Which of 12 crystals of space group P-6 has a mean nearest-neighbour distance of 2.0342 Å, within 0.0500 Å? Candidates are run in turn with PBE in VASP 6.6.1. The known mean atomic mass of each candidate is listed below.

```
candidate     mean atomic mass (u)
CdW6SiSe6                   122.67
Si3Ge3N8                     29.59
Ti3Ni3Si2Ge                  49.83
Ge3Sn3P5N3                   55.07
BaMgBO3F                     34.21
LaCeBr6                      94.81
ZnW6SiSe6                   119.31
Ca3Hg3As2P                  100.31
Ta2Nb2RuMoN6                 69.06
Ti6GaBSb                     54.39
Hf3Ta2WN6                    97.10
Ge3Sn3P6N2                   56.28
```

For crystals of space group P-6, earlier results link a higher mean atomic mass to a mostly larger mean nearest-neighbour distance. The next candidate is chosen on that basis. The search begins with ZnW6SiSe6, for which the result is 2.6767 Å. The value exceeds the target. Next is Ta2Nb2RuMoN6, which has a lower mean atomic mass (69.06 u). Result: 2.0679 Å. The search ends here with this crystal. Total: two runs.